At which pressure does the density of CaC2 (I4/mmm) come to 2.299 g/cm³, within 0.030 g/cm³? This question is answered here with PBEsol calculations in Quantum ESPRESSO. Only the settings 0, 5, 10, 15 and 20 GPa were available for the runs.

The search begins at 5 GPa, where the result is 2.478 g/cm³. It is known that pressure raises the density. As the current value was too high, this pointed towards 0 GPa, and that run returned 2.305 g/cm³. Since this result lies within the tolerance, the search was complete after two runs.